Target: substitution energy of 0.5 eV ± 0.1 eV among 11 germanium-doped crystals. Candidates are calculated one by one with MACE-MPA-0+D3(BJ) in MACE.

Earlier calculations give the change in volume per atom of each candidate:

```
candidate      crystal structure                      defect  change in volume (%)
GaIn3O6                       R3  Ge-doped, cell of 40 atoms                  −0.1
Al3SbAs2                    P3m1  Ge-doped, cell of 24 atoms                  −1.2
Ga3InSe2S2                  P3m1  Ge-doped, cell of 32 atoms                  −1.4
GaCuSe2                    I-42d  Ge-doped, cell of 32 atoms                   0.2
AlInO3                       R32  Ge-doped, cell of 40 atoms                  −1.7
AlSb                 zinc blende  Ge-doped, cell of 32 atoms                  −0.8
K2Be2AsP                   P-6m2  Ge-doped, cell of 24 atoms                   0.3
MoSe2                   P6_3/mmc  Ge-doped, cell of 24 atoms                   1.5
AlGaIn2As4                   R3m  Ge-doped, cell of 32 atoms                   0.4
Y3AlN4                      R-3m  Ge-doped, cell of 32 atoms                   4.9
AlGa3In2SbAs5                 Cm  Ge-doped, cell of 36 atoms                  −1.3
```

The choice of candidates follows a trend seen earlier for germanium-doped crystals. Those with a larger change in volume per atom mostly have a higher substitution energy.

Run 1, Ge-doped GaCuSe2: 1.3 eV. To bring the value down, Ge-doped AlSb is chosen for its smaller change in volume per atom (−0.8 %). Result: 0.7 eV. A straight line through the last two results puts the target at a change in volume per atom of about −1.1 %. Nearest remaining: Ge-doped Al3SbAs2 (−1.2 %), which gives 0.5 eV. This crystal matches the target within the tolerance, which ends the search after three runs.